Calculations with LDA in VASP 6.6.1 were used to determine the strain along [100] under uniaxial stress at which MnHO2 (P2_1/c) attains a density of 5.362 g/cm³, within 0.005 g/cm³. Within this study, runs can be made at -1.5, 0, +1.5 and +3 % and at no other setting.

Starting from +3 %, we obtain 5.265 g/cm³. At this stage the result was too low. It is known that stretching a crystal usually lowers its density, so 0 % was chosen next, giving 5.332 g/cm³. At −1.5 %, the setting closest to the linear estimate of −1.3 %, the result is 5.363 g/cm³. Since this result is within the tolerance, no further runs were needed. In total, the search took three runs.